The task is to locate the pressure at which Al2Ga6TeSe7 (P3m1) reaches a band gap of 0.54 eV, with a tolerance of 0.03 eV. Calculations were done with r2SCAN+D3(BJ) in GPAW. Only the following settings can be checked: 0, 2, 4 and 8 GPa.

First, at 0 GPa: 0.89 eV. The first run used the setting at one end of the range, and its value came out too high. Only settings on one side remain, so 2 GPa is next. It gives 0.70 eV. The next setting comes from a straight line through the last two runs, which hits the target at roughly 3.7 GPa. Nearest available is 4 GPa, with 0.54 eV. This lies within tolerance of the target of 0.54 eV, and the search ends after three runs.